Search among crystals of space group P3m1 for a given transverse speed of sound

Target transverse speed of sound: 2.666 km/s, within 0.100 km/s. Candidates: 12 crystals of space group P3m1. Calculated one by one, PET-OMAD-S, UPET 0.3.1. Earlier calculations give the mean nearest-neighbour distance of each candidate. They are listed below.

```
candidate,mean nearest-neighbour distance (Å)
GaAlN2,1.91
ZnCdO2,2.04
MgGeN2,1.88
AlCuAg,2.59
Al6SbAs4P,2.46
Ga3In2AuBi6,2.77
YScInN3,2.31
Ti2NbCN2,2.12
Al4SbAs3,2.49
In6As5P,2.61
TiAlCu,2.65
AlGaIn4P6,2.46
```

Earlier results on crystals of space group P3m1: as the mean nearest-neighbour distance rises, the transverse speed of sound mostly falls. A larger mean nearest-neighbour distance usually means a lower transverse speed of sound. This guides which candidate to try.

First candidate: Al4SbAs3. Transverse speed of sound: 2.844 km/s.

Too high. Next comes In6As5P, whose mean nearest-neighbour distance is larger at 2.61 Å. Its result is 2.199 km/s.

Too low a result points to a smaller mean nearest-neighbour distance, and AlCuAg, at 2.59 Å, is calculated next, yielding 2.610 km/s.

Result for AlCuAg is 2.610 km/s, close enough to 2.666 km/s. Search ends after three runs.